### Reaching a set maximum zone-centre phonon frequency without LO shift in Si (diamond) by adjusting the biaxial strain in the (001) plane

At which biaxial strain in the (001) plane does the maximum zone-centre phonon frequency without LO shift of Si (diamond) come to 489.7 cm⁻¹, within 0.9 cm⁻¹? Calculations with PBE in ABINIT 10.8.3 answer this. At present, the runs are limited to 0, +1, +2 and +3 %.

First, at 0 %: 501.7 cm⁻¹. Starting from an end of the range produced a value that was too high, so all remaining candidates lie on one side. Next in line is +1 %, with a result of 495.8 cm⁻¹. The last two runs, joined by a straight line, point to about +2.0 %. The nearest setting available is +2 %, and it gives 490.2 cm⁻¹. With the target of 489.7 cm⁻¹ met within the tolerance, the search ends.